Lattice parameter c of SiCO4 (Cmmm) as a function of pressure

A target lattice parameter c of 2.465 Å, with a tolerance of 0.003 Å, is set for SiCO4 (Cmmm). The required pressure is located by calculations with rev-vdW-DF2 in VASP. No settings other than 0, 2, 4 and 8 GPa can be used for runs.

The initial calculation is performed at 0 GPa and yields 2.435 Å.

4 GPa was chosen next and gave 2.456 Å. It was selected because the first run, made at an extreme setting, gave a value that was too low, which leaves only the settings on one side.

The last step went the right way but not far enough, so 8 GPa, further on, is run next. It gives 2.472 Å.

Between the adjacent settings 4 GPa and 8 GPa the result passes 2.465 Å, but neither run is within the tolerance. The search therefore ends with no setting found. 2.472 Å, for 8 GPa, is the closest value, and a straight line between the two results reaches 2.465 Å at about 6.2 GPa.